## Finding a target density of states near the Fermi level among crystals of the CsCl type that contain palladium

Which of these 8 crystals of the CsCl type that contain palladium reaches a density of states near the Fermi level of 0.284 states/eV per atom, to within 0.006 states/eV per atom? Candidates were calculated one by one, r2SCAN in GPAW. All calculations use structures relaxed previously with PBEsol.

Mean atomic mass is available for all candidates beforehand:

```json
[
  {"candidate": "LiPd", "mean atomic mass (u)": 57},
  {"candidate": "CaPd", "mean atomic mass (u)": 73},
  {"candidate": "InPd", "mean atomic mass (u)": 111},
  {"candidate": "PdGe", "mean atomic mass (u)": 90},
  {"candidate": "MnPd", "mean atomic mass (u)": 81},
  {"candidate": "MgPd", "mean atomic mass (u)": 65},
  {"candidate": "AlPd", "mean atomic mass (u)": 67},
  {"candidate": "AuPd", "mean atomic mass (u)": 152}
]
```

For crystals of the CsCl type that contain palladium, previous results show a trend: higher mean atomic mass, mostly higher density of states near the Fermi level. The choice of candidates follows it.

InPd first: 0.306 states/eV per atom. Too high. Moving to a lower mean atomic mass, I ran PdGe (mean atomic mass 90 u) and got 0.421 states/eV per atom. The result for PdGe moved away from the target, against the rule of thumb, so mean atomic mass is not the only factor. Since the value is too high, a lower mean atomic mass is needed. LiPd, with 57 u, gives 0.282 states/eV per atom. That is close enough to 0.284 states/eV per atom to be within the tolerance, so this crystal is the one sought.